# Which of the crystals of space group I4/mmm that contain sulfur has the wanted maximum zone-centre phonon frequency without LO shift

I looked for a crystal among 13 crystals of space group I4/mmm that contain sulfur with a maximum zone-centre phonon frequency without LO shift of 378.5 cm⁻¹ within 9.0 cm⁻¹, calculating one candidate at a time with PET-OMat-S in UPET. Earlier calculations already give the mean nearest-neighbour distance of every candidate. They are listed below.

| candidate | mean nearest-neighbour distance (Å) |
|---|---|
| Sc2TiS4Cl2 | 2.427 |
| Zr2Pb3S7 | 2.634 |
| Hf2Pb3S7 | 2.622 |
| Sn3SeS2 | 2.910 |
| Pb3SeS2 | 2.995 |
| Ba2HfSe2S2 | 2.772 |
| Sb2TeS2 | 2.875 |
| Sr2MnS4 | 2.526 |
| CdCu2S2 | 2.522 |
| Sc2AgS4 | 2.339 |
| Ti2Pb3S7 | 2.552 |
| Ga2AgS4 | 2.276 |
| SnPb2SeS2 | 2.982 |

The choice of candidates rests on earlier results for crystals of space group I4/mmm that contain sulfur: those with a larger mean nearest-neighbour distance mostly have a lower maximum zone-centre phonon frequency without LO shift. First candidate: Sn3SeS2, giving 161.4 cm⁻¹. The value is too low, so a smaller mean nearest-neighbour distance is needed. Sc2AgS4, at 2.339 Å, gives 394.8 cm⁻¹. A straight line through the last two results puts the target at a mean nearest-neighbour distance of about 2.379 Å. Of those left, Sc2TiS4Cl2 comes nearest (2.427 Å), and it gives 375.2 cm⁻¹. So this crystal is the one that was wanted, and no further candidates need to be checked.